## Which biaxial strain in the (001) plane gives the wanted mean nearest-neighbour distance for Zr3Ti4NbSi8 (Pmm2)

The task is to find the biaxial strain in the (001) plane at which the mean nearest-neighbour distance of Zr3Ti4NbSi8 (Pmm2) reaches 2.5910 Å, within 0.0040 Å. Calculations with MACE-MPA-0 in MACE answer it. The search is limited to -1.6, -0.8, 0, +0.8 and +1.6 %. Runs cannot be made at any other setting.

First run: at 0 %, the value is 2.6214 Å.
So far the result is too high. Since stretching a crystal usually moves its atoms apart, the search moves to -1.6 %. That run gives 2.5844 Å.
Between -1.6 % and 0 %, the value passes the target. The run at -0.8 % splits that range. It yields 2.6026 Å.
The target, 2.5910 Å, sits between two neighbouring settings. These are -1.6 % and -0.8 %. Each result is outside the tolerance. -1.6 % gives the nearer value, 2.5844 Å. Interpolating between them gives roughly -1.31 %.